### Search among crystals of space group Imm2 for a crystal with a given maximum zone-centre phonon frequency without LO shift

We search 10 crystals of space group Imm2 for a maximum zone-centre phonon frequency without LO shift of 405.0 cm⁻¹, within 40.0 cm⁻¹, with one MACE-MPA-0+D3(BJ) calculation in MACE per candidate.

The known mean atomic mass of the candidates is as follows:

| candidate | mean atomic mass (u) |
|---|---|
| AlGa2N3 | 34.7 |
| In2BP3 | 55.6 |
| YScAl2O6 | 28.4 |
| Zn2CdSnO4 | 53.2 |
| Cd4HgTe5 | 128.8 |
| KNO2 | 21.3 |
| YTiAl2O6 | 28.7 |
| HfAl2PbO6 | 53.6 |
| LiNO2 | 13.2 |
| NaNO2 | 17.2 |

Among crystals of space group Imm2, a higher mean atomic mass has mostly gone with a lower maximum zone-centre phonon frequency without LO shift in earlier results. The choice is guided by this.

The search begins with AlGa2N3, with a maximum zone-centre phonon frequency without LO shift of 703.2 cm⁻¹. A higher mean atomic mass should lower the result, so In2BP3 (55.6 u) is calculated next, giving 563.5 cm⁻¹. This is too high, so a crystal with a higher mean atomic mass follows: Cd4HgTe5 (128.8 u), which gives 152.4 cm⁻¹. The search ended with no match. The guiding rule and the results so far place the mean atomic mass of the wanted crystal between 55.6 u and 128.8 u. No untried candidate lies in this interval. Closest result: In2BP3, with 563.5 cm⁻¹.